**A crystal with a chosen band gap among crystals of space group R3 that contain phosphorus**

This entry searches 8 crystals of space group R3 that contain phosphorus for a band gap of 1.544 eV within 0.100 eV, calculating one candidate at a time by HSE06@PBE in GPAW 26.7.0. Before these calculations I relaxed the crystal structures with a different method, PBE. I list the candidates with their mean atomic mass, which is known in advance.

| candidate | mean atomic mass (u) |
|---|---|
| Ga2InP3 | 57.86 |
| Ga6AsP5 | 54.01 |
| In6AsP5 | 76.56 |
| Al6AsP5 | 32.64 |
| Li2NbPO6 | 23.38 |
| Sn3PO4F3 | 46.19 |
| Na2NbPS6 | 36.22 |
| Al2InP3 | 43.62 |

Among crystals of space group R3 that contain phosphorus, a higher mean atomic mass has mostly gone with a smaller band gap in earlier results. I let this guide which candidate to try.

Beginning with In6AsP5, I get 0.922 eV.

The result stays under the target, so the next candidate should have a lower mean atomic mass. For Ga2InP3, with 57.86 u, I get 1.525 eV.

This crystal fits 1.544 eV, and it ends the search after two runs.